Among 8 crystals of space group I4mm that contain germanium, we look for a bulk modulus of 220.8 GPa within 6.0 GPa, calculating one candidate after another with r2SCAN in the unnamed code. The table lists the formation energy for each candidate, taken from earlier calculations.

```
candidate,formation energy (eV/atom)
SrCuGe3,-0.34
TaWGe,0.07
SrPdGe3,-0.56
VWGe,-0.02
TiWGe,-0.21
MoSiGe,-0.26
SrAuGe3,-0.41
Fe2Si3Ge,-0.09
```

For crystals of space group I4mm that contain germanium, earlier results link a higher formation energy to a higher bulk modulus in most cases. Candidates are picked with this in mind. Starting with Fe2Si3Ge, we obtain 185.3 GPa. This is too low, so the next candidate has a higher formation energy: VWGe, with -0.02 eV/atom. It gives 220.6 GPa. That meets the target of 220.8 GPa within the tolerance. The search ends here, after two runs.